The task was to find which of 15 crystals of space group P-4m2 had a maximum zone-centre phonon frequency without LO shift of 666 cm⁻¹, within 20 cm⁻¹. The maximum zone-centre phonon frequency without LO shift was calculated with MACE-MPA-0 in MACE 0.3.16 for one candidate at a time.

Before the search began, we collected the mean nearest-neighbour distance of each candidate from earlier calculations, as shown in the table.

```
candidate    mean nearest-neighbour distance (Å)
TiFe2Co2Ni7                                2.492
La2MoSbSe2                                 2.948
Hf3SnS8                                    2.518
RbTiCuN2                                   2.215
HfNbSi2O8                                  1.871
SiGeSn2                                    2.614
AlBP2                                      2.111
NbAsO4                                     2.039
Ge2SnPb                                    2.688
Zr2Mn3Fe3N2                                2.098
Mn2Au3Rh3                                  2.768
Hf2TiNbO8                                  2.011
ScTaO4                                     2.030
In2SbP                                     2.681
Fe2CuAuSb2                                 2.690
```

Earlier results for crystals of space group P-4m2 showed that those with a larger mean nearest-neighbour distance mostly had a lower maximum zone-centre phonon frequency without LO shift, and this guided the choice of candidates.

1. The search began with TiFe2Co2Ni7. Its maximum zone-centre phonon frequency without LO shift was calculated as 265 cm⁻¹.
2. Since the value was too low, the next candidate had a smaller mean nearest-neighbour distance. This was HfNbSi2O8, with a mean nearest-neighbour distance of 1.871 Å, and it gave 785 cm⁻¹.
3. A linear estimate based on the last two results gave a mean nearest-neighbour distance of about 2.013 Å. Hf2TiNbO8, with 2.011 Å, came nearest of the candidates left and gave 679 cm⁻¹.

This was the crystal in question, found after three runs.